### A search among crystals that contain iron for a prescribed net spin moment per atom

Calculations with PBE in VASP are used to identify which of 12 crystals that contain iron has a net spin moment per atom of 1.88 μB, within 0.06 μB. The candidates are treated one at a time. For each candidate, the density of states near the Fermi level has been obtained in earlier calculations. These values are as follows.

```
candidate           DOS within 0.2 eV of the Fermi level (states/eV per atom)
Fe2SiGe (P2_1)                                                          0.853
FeCoPt2 (Cmmm)                                                          0.940
NaScFe2O4 (P4/mmm)                                                      0.509
Fe2Co3Ni5 (P4/mmm)                                                      1.357
Fe2CoAu (P4/mmm)                                                        0.973
MnFeNi5Pd (Amm2)                                                        0.707
CaFeCoBi2 (I-4m2)                                                       0.882
MnFeNi6 (P4/mmm)                                                        0.725
ZnFe2B2 (Cmmm)                                                          0.386
Ti3FeSi4 (R3)                                                           0.665
Al2FeCo (Pmc2_1)                                                        0.836
Fe2NiRh (P4/mmm)                                                        1.032
```

Among crystals that contain iron, a higher density of states near the Fermi level has mostly gone with a larger net spin moment per atom in earlier results, and the search makes use of this.

For MnFeNi5Pd, the first candidate, the calculated net spin moment per atom is 1.22 μB. As the value falls short of the target, the next candidate is chosen with a higher density of states near the Fermi level. This is Fe2CoAu (0.973 states/eV per atom), which yields 1.81 μB. A straight line through the last two results puts the target at a density of states near the Fermi level of about 1.005 states/eV per atom. Fe2NiRh comes nearest among those left, at 1.032 states/eV per atom. It gives 1.88 μB. This crystal is the one looked for, and no further candidates need to be examined.